This search looks for the pressure that brings the volume per atom of ZnSnO3 (R32) to 11.59 Å³, to within 0.03 Å³, using MACE-MPA-0 in MACE. Because runs can only be performed at 0, 2.5, 5 and 7.5 GPa, the question comes down to choosing among these settings.

At 5 GPa, the opening run comes out at 11.50 Å³.

It is known that pressure lowers the volume per atom. Since the value found so far is too low, the search shifts accordingly to 2.5 GPa, where the result is 11.66 Å³.

Settings 2.5 GPa and 5 GPa sit next to each other in the available range, and the target of 11.59 Å³ falls between their results. Neither is close enough to count, however. The best that can be offered is 2.5 GPa, which gives 11.66 Å³, together with a linear estimate of about 3.6 GPa for where the target would be reached.